Calculations with PBE in SIESTA 5.4.2 are used to find at which pressure the minimum direct gap of SrF2 (fluorite) equals 7.19 eV, within 0.04 eV. Calculations are available only at 0, 3, 6 and 12 GPa.

The search begins at 3 GPa, which gives 7.07 eV. The value is too low, and a single run does not tell which direction to take, so a second run follows at 12 GPa, giving 7.59 eV. By a linear estimate from the last two runs, the target lies at about 5.1 GPa. The closest setting that can be used is 6 GPa, and it gives 7.26 eV. Neither 3 GPa nor 6 GPa gives a result within the tolerance, even though they are neighbours and the target of 7.19 eV lies between their results. The closer one is 6 GPa, at 7.26 eV. A straight-line estimate puts the target at about 4.9 GPa.